Calculations with PBE+D3(BJ) in CP2K were used to find the share of P replaced by As giving SnP (rock salt) a Young's modulus of 101.37 GPa, within 0.70 GPa. Runs were possible only at the following settings: 0, 25, 50, 75 and 100 %.

A first run at 100 % gave 99.01 GPa. After the first run at an extreme setting gave a value that was too low, the search was limited to settings on one side. The result for 75 % was 101.42 GPa. The result fell within the tolerance, and no further runs were needed. Interpolated between the runs, exactly 101.37 GPa would have been reached at about 75.5 %.